Searching crystals that contain niobium for one with the wanted formation energy

The question was which of 9 crystals that contain niobium has a formation energy of -1.7494 eV/atom, to within 0.0900 eV/atom. I calculated the formation energy for one candidate at a time with PBE in CP2K 2026.2.

For guidance, the table below gives the known mean atomic mass of each candidate.

| candidate | structure | mean atomic mass (u) |
|---|---|---|
| CaLa2NbO6 | P2_1/c | 50.68 |
| Nb3AsP2 | Cm | 69.26 |
| TaNb2N3 | Immm | 68.13 |
| TiNbO4 | Cm | 34.13 |
| Na3NbO8 | I-42m | 24.16 |
| ZrHfNb2S8 | P2/m | 59.33 |
| TaNbC2 | P-6 | 74.47 |
| TiNb2N3 | P-3m1 | 45.95 |
| Nb3C2 | P6_3/mmc | 60.55 |

For crystals that contain niobium, previous results suggest that where the mean atomic mass is higher, the formation energy is mostly higher too. I let that guide the search.

For CaLa2NbO6, the first candidate, the formation energy came out as -3.0286 eV/atom.

The value falls short, which calls for a higher mean atomic mass. TaNbC2, with 74.47 u, gave -0.1401 eV/atom.

Drawing a straight line through the two latest results gives about 61.22 u for the mean atomic mass. Nb3C2, at 60.55 u, is the nearest of the remaining crystals, and its result was -0.3918 eV/atom.

Too high, so I moved to a crystal with a lower mean atomic mass, namely ZrHfNb2S8 (59.33 u), which gave -0.9324 eV/atom.

No luck, I'm sorry to say. The search is done, and whilst the results and the guiding rule suggest a mean atomic mass somewhere from 50.68 u to 59.33 u, there isn't an untried candidate within those bounds. Of everything tested, ZrHfNb2S8 came nearest, at -0.9324 eV/atom.